**Screening of crystals that contain cadmium for a prescribed band gap**

Sought is the crystal among 13 crystals that contain cadmium with a band gap of 1.2 eV, within 0.1 eV. The band gap is calculated one candidate at a time with PBE in GPAW 26.7.0.

The formation energy of each candidate is known from earlier calculations and is listed below.

```
candidate            formation energy (eV/atom)
ZnCdHgTe3 (Imm2)                          -0.36
Cd6Te5S (Cm)                              -0.47
MgCd3 (Cu3Au type)                        -0.06
ZnCd2Ag4Pd (R-3m)                         -0.08
Cs2CdPbCl6 (P4/mmm)                       -1.55
Mn2ZnCd (P4/mmm)                           0.20
Ga2Cd3Pt3 (Pm)                            -0.28
BaMgCdTeO6 (F-43m)                        -1.72
Zn3CdTeSe2S (Cmm2)                        -0.62
NbAlCd2S6 (R3)                            -0.75
MgCdHg2Te4 (Pmm2)                         -0.43
Cd5Hg5Se8S2 (Cm)                          -0.43
MgCd3Se2S2 (Cmm2)                         -0.81
```

Among crystals that contain cadmium, a higher formation energy has mostly been found together with a smaller band gap in earlier calculations, and the search is guided accordingly. For Mn2ZnCd, the first candidate, the band gap comes out as 0.0 eV. Too low. A lower formation energy is chosen next, that of MgCd3Se2S2 (-0.81 eV/atom), which yields 1.2 eV. The search among the crystals ends here, since this one fulfils the condition.